We want to find the uniaxial strain along x at which the volume per atom of ZrB2 (P6/mmm) reaches 10.39 Å³, within 0.02 Å³. To answer this, we run PBE calculations in the unnamed plane-wave code. We are restricted here to a fixed set of settings, namely -3, -2.5, -2, -1, -0.5, 0, +0.5, +1, +1.5, +2 and +2.5 %.

A first run at 0 % gives a value of 10.28 Å³. We know that stretching a crystal usually gives it more volume. With the current value too low, this points to +1 % as the next setting, and the run there gives 10.39 Å³. The result is within the tolerance of the target value, so no further runs are needed. In total the search took two runs.